We searched for the biaxial strain in the (001) plane that brings the strain normal to the plane of HfC (rock salt) to -0.185 % within 0.040 %, using SevenNet-0 in SevenNet. Runs are available only at -1, -0.5, +0.5 and +1 %.

First result: 0.431 %, at -1 %. +0.5 % is run next, because the value is too high and a crystal that is stretched in a plane usually gets thinner across it. It gives -0.211 %. The result is within tolerance, which ends the search after two runs.